I used PBEsol in FLEUR to find which of 8 crystals that contain iridium reaches a net spin moment per atom of 0.13 μB. The tolerance was 0.02 μB, and each run covered one candidate. I took structures that had already been relaxed with r2SCAN. Here is the density of states near the Fermi level of each candidate, taken from earlier calculations.

```json
[
  {"candidate": "CoCuRhIr (P3m1)", "DOS within 0.2 eV of the Fermi level (states/eV per atom)": 1.01},
  {"candidate": "Al4CoPtIr2 (Cmmm)", "DOS within 0.2 eV of the Fermi level (states/eV per atom)": 0.36},
  {"candidate": "CoCuAgIr (P3m1)", "DOS within 0.2 eV of the Fermi level (states/eV per atom)": 0.95},
  {"candidate": "Ga4CoIr3 (Im-3m)", "DOS within 0.2 eV of the Fermi level (states/eV per atom)": 0.41},
  {"candidate": "CoNiCuIr (P3m1)", "DOS within 0.2 eV of the Fermi level (states/eV per atom)": 1.07},
  {"candidate": "Fe2IrSn (F-43m)", "DOS within 0.2 eV of the Fermi level (states/eV per atom)": 0.61},
  {"candidate": "MnGa4Ir3 (Im-3m)", "DOS within 0.2 eV of the Fermi level (states/eV per atom)": 0.55},
  {"candidate": "AlCoCuIr (P3m1)", "DOS within 0.2 eV of the Fermi level (states/eV per atom)": 0.93}
]
```

Earlier results for crystals that contain iridium show that those with a higher density of states near the Fermi level mostly have a larger net spin moment per atom. I used that to choose among the candidates. The first candidate is Fe2IrSn. Its net spin moment per atom comes out as 1.32 μB. The value is too high. Next came Al4CoPtIr2, with a lower density of states near the Fermi level of 0.36 states/eV per atom. That gives 0.12 μB. That settles it, after two runs in total.